## Which shear strain between [100] and [010] yields the wanted mean nearest-neighbour distance for HfTiCr2N4 (P2/m)

Task: find the shear strain between [100] and [010] at which the mean nearest-neighbour distance of HfTiCr2N4 (P2/m) reaches 2.100 Å, within 0.001 Å. Calculations with PET-OMat-S in UPET answer this. At 0, +1.2, +2.4 and +3.6 % a run is possible, and at no other setting.

Run one: 0 %, giving 2.110 Å. Already at an end of the range, the first run gave a value that is too high. That leaves settings on one side only. Next is +2.4 %, which gives 2.100 Å. Close enough to 2.100 Å. The search stops after two runs.